We want to find the pressure at which Hf2N (rutile) has a lattice parameter c of 3.2045 Å, give or take 0.0030 Å. To get there, we run PBEsol in VASP. Keep in mind that the choices are 0, 4, 8 and 16 GPa. We can't do a run at any other setting.

First try: 0 GPa, which gives 3.2208 Å.

The value so far is too high, and we know that pressure usually shortens the lattice parameters. That points us to 4 GPa, which gives 3.2027 Å.

This is close enough to 3.2045 Å, within the tolerance, so the search is done after two runs.